Among 9 crystals that contain zirconium, a crystal with a formation energy of -4.0192 eV/atom (tolerance 0.1000 eV/atom) is sought. Candidates are calculated one after the other with LDA using SIESTA 5.4.2.

Known values of the mean atomic mass are given for all candidates in the following table.

```
candidate,structure,mean atomic mass (u)
ZrHf2NbO8,C222,55.8
ZrSiSnC,P3m1,62.5
ZrHf3CN3,R3m,85.1
ZrZnIr2,Heusler,135.3
ZrAl,Cmcm,59.1
ZrHfO4,P2_1,55.6
ZrHfTe2S2,Pm,98.2
ZrHfSi2O8,I-4,37.8
ZrZnAg2,Heusler,93.1
```

For crystals that contain zirconium, a higher formation energy has mostly been found together with a higher mean atomic mass in earlier results, and candidates are chosen on this basis.

A first calculation is made for ZrHfTe2S2, giving -1.3759 eV/atom. Since the result is too high, a lower mean atomic mass is required. The candidate ZrHfO4 (55.6 u) gives -4.0726 eV/atom. The target, -4.0192 eV/atom, is met by this crystal, which is therefore the one sought.